**Searching among crystals of space group P4/nmm for a given basal-plane thermal expansion coefficient at 300 K**

Here we search 12 crystals of space group P4/nmm for a basal-plane thermal expansion coefficient at 300 K of 17.41 ×10⁻⁶/K, allowing 1.00 ×10⁻⁶/K either way. Every calculation is a PET-OMAD-S run in UPET 0.3.1, made for one candidate before moving on. The following table lists the Debye temperature of the candidates, as found in earlier calculations.

<table>
<tr><th>candidate</th><th>elastic Debye temperature (K)</th></tr>
<tr><td>LiBeP</td><td>665</td></tr>
<tr><td>HfSiS</td><td>426</td></tr>
<tr><td>KNaTe</td><td>176</td></tr>
<tr><td>NaLiS</td><td>456</td></tr>
<tr><td>HfGeS</td><td>367</td></tr>
<tr><td>BaClF</td><td>237</td></tr>
<tr><td>PbClF</td><td>202</td></tr>
<tr><td>TaSiAs</td><td>407</td></tr>
<tr><td>KMgSb</td><td>220</td></tr>
<tr><td>LiBeSb</td><td>285</td></tr>
<tr><td>RbLiSe</td><td>222</td></tr>
<tr><td>NaZnP</td><td>344</td></tr>
</table>

Among crystals of space group P4/nmm, a higher Debye temperature has mostly gone with a smaller basal-plane thermal expansion coefficient at 300 K in earlier results, and this guides which candidate to try. The search opens with RbLiSe, which gives 35.67 ×10⁻⁶/K. That is too high, so we turn to a crystal with a higher Debye temperature: NaLiS, whose Debye temperature is 456 K. It gives 23.04 ×10⁻⁶/K. The result is above the target. The next candidate should have a higher Debye temperature, and LiBeP, at 665 K, gives 18.08 ×10⁻⁶/K. With this result we have found the crystal sought, and the search ends.